The task was to find, among 9 crystals that contain phosphorus, one whose effective hole mass was 0.13 mₑ within 0.01 mₑ. Candidates were calculated one at a time with RPBE in GPAW 26.7.0. From earlier calculations, the candidates had the following values of band gap:

\begin{tabular}{lrr}
\hline
candidate & structure & band gap (eV) \\
\hline
AlGa2BP4 & Pm & 0.80 \\
Li2Zn2AsP & P-4m2 & 0.90 \\
Li4Zn4As3P & P-43m & 0.69 \\
Al3As2P & P3m1 & 1.54 \\
Al5InP6 & P3m1 & 1.28 \\
Li4Zn4AsP3 & P-43m & 1.12 \\
Al5GaAs3P3 & Pmm2 & 1.40 \\
AlInP2 & P-4m2 & 1.55 \\
Ga2AsP & R3m & 0.59 \\
\hline
\end{tabular}

Earlier results for crystals that contain phosphorus showed that those with a larger band gap mostly had a larger effective hole mass, and this guided the choice.

The first candidate was AlGa2BP4, with an effective hole mass of 0.30 mₑ. Too high: the next choice was Ga2AsP, whose band gap was smaller at 0.59 eV. The result was 0.10 mₑ. Following a straight line through the last two points to a band gap of about 0.62 eV, we chose Li4Zn4As3P (0.69 eV). The result was 0.13 mₑ. This was the crystal being looked for, and the search ended there.